We wish to determine the strain along [100] under uniaxial stress that brings the density of SrCuTeF (P4/nmm) to 5.92 g/cm³, to within 0.01 g/cm³. The calculations are made in the unnamed plane-wave code with r2SCAN+SOC. The available settings are limited to -2.4, -1.2, 0, +1.2 and +2.4 %, and the answer must be sought among these.

A first calculation is made at +1.2 %. The result is 5.95 g/cm³.

Our result is too high, and we use what is known to decide the next step. As stretching a crystal usually lowers its density, the appropriate setting is +2.4 %. With it we obtain 5.92 g/cm³. At +2.4 % we obtain 5.92 g/cm³, which is within the tolerance. The search is complete after two runs.